Target: a density of 4.7 g/cm³ for Mg2ZnO3 (P-3m1), within 0.2 g/cm³. The setting varied is share of Mg replaced by Cd, and the density is calculated with PBEsol using the unnamed code. Runs are available only at 0, 25, 50, 75 and 100 %.

At 25 %, the starting point, the result is 5.7 g/cm³. Too high. With only one point the direction is unclear, so 50 % was tried next, giving 6.5 g/cm³. The last step went the wrong way, so 0 %, on the other side, is next. It gives 4.7 g/cm³. That is within tolerance of the target, so the search stops here.